Sought here is the strain along [100] under uniaxial stress at which TaW2MoS8 (Pmm2) attains a mean nearest-neighbour distance of 2.4126 Å, within 0.0006 Å, as calculated with r2SCAN+rVV10 in VASP 6.6.1. Runs are restricted to -3, -2, -1 and 0 %, and no intermediate settings can be computed.

Starting at 0 %, the calculation yields 2.4166 Å.

It is known that stretching a crystal usually moves its atoms apart. As the current value is too high, the next setting is -2 %, and it gives 2.4085 Å.

Drawing a straight line through the last two results puts the target near -1.0 %, so the next run is at -1 %. It gives 2.4125 Å.

This lies within the tolerance, and the search ends here.